Search of crystals of two elements for a given maximum zone-centre phonon frequency without LO shift

Goal: among 12 crystals of two elements, find one with a maximum zone-centre phonon frequency without LO shift of 369.6 cm⁻¹, within 20.0 cm⁻¹. Maximum zone-centre phonon frequency without LO shift is calculated one candidate at a time with rev-vdW-DF2 in CP2K 2026.2.

For each candidate, volume per atom is already known from earlier calculations:

| candidate | volume per atom (Å³) |
|---|---|
| NiHg4 (Im-3m) | 23.1 |
| Bi2Te3 (R-3m) | 36.0 |
| HfRu (CsCl type) | 16.9 |
| Sn3N4 (I-43d) | 15.4 |
| Zr2Si (R-3m) | 21.5 |
| WO3 (ReO3 type) | 13.7 |
| GePb (wurtzite) | 33.4 |
| CaF2 (fluorite) | 13.7 |
| WAs (I4_1md) | 16.5 |
| ZnPt3 (Cu3Au type) | 15.0 |
| GePb (zinc blende) | 33.9 |
| PbTe (rock salt) | 36.0 |

Earlier results for crystals of two elements show that a larger volume per atom mostly comes with a lower maximum zone-centre phonon frequency without LO shift. This guides the choice of candidate.

Run 1, Sn3N4: 666.5 cm⁻¹. The result is above target, so GePb (wurtzite), with a larger volume per atom of 33.4 Å³, is next. It gives 172.9 cm⁻¹. The result is below target, so Zr2Si, with a smaller volume per atom of 21.5 Å³, is next. It gives 373.2 cm⁻¹. Search closed. Zr2Si reaches 373.2 cm⁻¹ against a target of 369.6 cm⁻¹.